We want to find the biaxial strain in the (0001) plane at which Li2TaNbO6 (R3) has a density of 6.010 g/cm³, give or take 0.020 g/cm³. To find it, we run PBEsol calculations in VASP 6.6.1. The available settings are limited to -2, -1, 0, +1 and +2 %.

The first calculation is done at 0 %. It comes out at 6.062 g/cm³.

Our current value is too high, and stretching a crystal usually lowers its density. The search therefore moves to +2 %, which gives 5.894 g/cm³.

Drawing a straight line through the last two results, we expect the target near +0.6 %. We take the closest available setting, +1 %, and get 5.978 g/cm³.

The target of 6.010 g/cm³ sits between the results for 0 % and +1 %, two neighbouring settings, but neither comes within the tolerance. The search therefore ends with no setting found. The closer result belongs to +1 % at 5.978 g/cm³, and a straight line between the two gives about +0.6 % as the point where the target would be met.